Finding a crystal with a chosen density among crystals of space group I4/mmm that contain tungsten

The task is to find, among 13 crystals of space group I4/mmm that contain tungsten, a crystal with a density of 14.809 g/cm³ to within 0.500 g/cm³. Each candidate is calculated in turn with PBE in VASP. Each candidate's mean atomic mass, already known, appears in the table below.

| candidate | mean atomic mass (u) |
|---|---|
| W5Mo2 | 158.73 |
| CrReW2O12 | 49.87 |
| TiAl2W | 71.42 |
| NbW6 | 170.85 |
| W4Mo | 166.26 |
| AgW4 | 168.65 |
| Al3W | 66.20 |
| Pt3W | 192.27 |
| WAs2 | 111.23 |
| CrW2MoO12 | 44.23 |
| W | 183.84 |
| NbW4 | 165.65 |
| Ag3W | 126.86 |

Earlier results for crystals of space group I4/mmm that contain tungsten show that those with a higher mean atomic mass mostly have a higher density, and this guided the choice of candidates.

We begin with NbW4, which gives 16.689 g/cm³. The result is above the target, so Ag3W, with a lower mean atomic mass of 126.86 u, is calculated next and gives 12.363 g/cm³. A linear estimate from the last two results places the target near a mean atomic mass of 148.79 u, so we take W5Mo2, the closest remaining candidate at 158.73 u, which yields 16.415 g/cm³. After three runs, no untried candidate remains with a mean atomic mass between 126.86 u and 158.73 u, which is the interval where the results and the guiding rule place the wanted crystal. Of the crystals computed, W5Mo2 came closest, with 16.415 g/cm³.